Using Quantum ESPRESSO with PBEsol, we search for the biaxial strain in the (0001) plane at which the transverse speed of sound of MgZnO2 (P-6m2) equals 3.261 km/s to within 0.010 km/s. The settings open to us are limited to -3, -2, -1 and 0 %, so only these can be considered.

At 0 %, the first calculation yields 3.385 km/s. Too high at the first, end-of-range setting. That leaves settings on one side only. The next, -1 %, gives 3.330 km/s.

By a linear estimate through the last two runs, the target lies near -2.3 %. The run at -2 %, the nearest available setting, gives 3.260 km/s. This value is close enough to the target, so the search is finished.